For Ta2Al3C4 (P6_3/mmc) we ask which biaxial strain in the (11-20) plane gives a density of 8.036 g/cm³ within 0.020 g/cm³. The answer comes from a series of MACE-MPA-0 calculations carried out in MACE. We can only run the calculation at the following settings: -2, -1, 0, +1 and +2 %.

The starting run at +2 % comes out at 7.834 g/cm³.

So far the result is too low. We know that stretching a crystal usually lowers its density, and this tells us which side to move to. The next setting is 0 %, and it gives 8.040 g/cm³.

This matches the target of 8.036 g/cm³ within the tolerance, so the search stops after two runs.

An interpolation between the runs puts exactly 8.036 g/cm³ at roughly +0.04 %.